Search over biaxial strain in the (111) plane for a wanted mean nearest-neighbour distance of CsRbPtI6 (F-43m)

This search looked for the biaxial strain in the (111) plane that brought the mean nearest-neighbour distance of CsRbPtI6 (F-43m) to 2.9750 Å, with a tolerance of 0.0010 Å, using r2SCAN in VASP 6.6.1. Runs were possible only at the following settings: -2.4, -1.6, -0.8 and 0 %.

Starting at 0 %, the calculated value was 3.0000 Å. At this point the result was too high. It is known that stretching a crystal usually moves its atoms apart. The search therefore moved to -0.8 %, which gave 2.9921 Å. Following a straight line through the last two points, the target was expected at about -2.53 %. The next run, at -2.4 %, gave 2.9751 Å. The result lay close enough to the target of 2.9750 Å, so the search stopped here.

For reference, the runs described above are listed below in the order in which they were made.

\begin{tabular}{lr}
\hline
strain (\%) & mean nearest-neighbour distance (Å) \\
\hline
0 & 3.0000 \\
-0.8 & 2.9921 \\
-2.4 & 2.9751 \\
\hline
\end{tabular}